## Identifying a crystal with a required refractive index among crystals of space group C2/m

This section describes a search among 10 crystals of space group C2/m for a refractive index of 1.81 (tolerance 0.02). Candidates were calculated sequentially with PBE in VASP 6.6.1. The following table lists, for each candidate, the band gap established in earlier calculations.

```
candidate  band gap (eV)
Al3InN4             2.89
HfSi3O8             3.42
CsRbLi4I6           3.62
Li2CO3              4.48
BaSnP2O8            3.67
Hf3SiO8             2.73
NaLi3C2O6           3.99
SiGe3O8             1.89
NaZr2BiO6           3.29
Mg4SiSnO8           2.96
```

Among crystals of space group C2/m, a larger band gap has in earlier results mostly gone with a lower refractive index. The selection of candidates was guided accordingly.

The calculation for NaLi3C2O6, the first candidate, gives 1.52. The result is under the target, so we moved to NaZr2BiO6, a crystal with a smaller band gap (3.29 eV). Its value is 2.03. The last two results, connected by a straight line, point to a band gap of around 3.59 eV. Of those remaining, CsRbLi4I6 lies nearest at 3.62 eV and yields 1.82. Its value matches the target of 1.81 within the tolerance, so this is the crystal being looked for.